The aim is to find the biaxial strain in the (010) plane that gives Ca3SbP (Pmm2) a density of 2.66 g/cm³, to within 0.01 g/cm³. We run calculations with PET-MAD-S 1.6 in UPET 0.3.1 to find it. The runs are limited to -2.25, -1.5, -0.75 and 0 %.

The first run is at 0 %. It gives 2.63 g/cm³.

It is known that stretching a crystal usually lowers its density. The current value is too low, so the next setting was -1.5 %. This run gave 2.69 g/cm³.

A straight line through the last two runs reaches the target at about -0.75 %. The nearest setting we can use is -0.75 %. It gives 2.66 g/cm³.

This meets the target. The setting is -0.75 %, and the value is 2.66 g/cm³. The search took three runs.

Every run from the steps above appears in the table below, with the first run at the top.

| strain (%) | density (g/cm³) |
|---|---|
| 0 | 2.63 |
| -1.5 | 2.69 |
| -0.75 | 2.66 |